For MgZn3Se2S2 (P3m1), we look for the thickness of a film with (11-20) faces giving a minimum direct gap of 2.70 eV, accepting results within 0.03 eV. The calculations use r2SCAN in the unnamed code. Structural relaxation was carried out separately, using PBE, before the properties were calculated. Runs are possible at 4, 6, 8 and 10 Å and at no other setting.

The search begins with a run at 4 Å. The result is 3.34 eV. The first run used a setting at the end of the available range, and its result was too high. Only settings on one side therefore remain, and the next to try is 8 Å, which gives 2.84 eV. The step was not large enough. Going on to 10 Å gives 2.69 eV. The result is close enough to 2.70 eV, and the search stops here after three runs.